Steering Si3SnO8 (Pmm2) towards a target transverse strain through the strain along [001] under uniaxial stress

At what strain along [001] under uniaxial stress does the transverse strain of Si3SnO8 (Pmm2) reach -0.285 %, to within 0.070 %? Calculations with PET-MAD-S 1.6 in UPET 0.3.1 answer the question. Only certain settings are open to the calculations here, namely -2, -1, +1 and +2 %.

At -2 %, the starting point, the result is 0.678 %.

At this point the value is too high. It is well established that a crystal that is stretched in one direction usually shrinks across it, so -1 % is the sensible next step. It gives 0.337 %.

On a straight line through the last two points, the target falls at about +0.8 %. The closest setting we can use is +1 %, and it yields -0.324 %.

This falls within the tolerance of the target, and the search ends after three runs.